Using VASP with r2SCAN, we search for the biaxial strain in the (111) plane at which the phonon-limited electron mobility at 300 K normal to the strained plane of AlAs (zinc blende) equals 446 cm²/(V s) to within 8 cm²/(V s). The mobility also draws on other calculations: HSE06 bands from VASP, and GGA electron–phonon couplings from Quantum ESPRESSO. We are restricted here to a fixed set of settings, namely -1, -0.5, 0, +0.5 and +1 %.

A first run at 0 % gives a value of 479 cm²/(V s).

That lies above the target. To see which direction helps, we add a run at +1 %, and obtain 391 cm²/(V s).

Fitting a straight line to the last two points, we expect the target at roughly +0.38 %. The closest available choice, +0.5 %, yields 444 cm²/(V s).

The result is within the tolerance of the target value, so no further runs are needed. In total the search took three runs.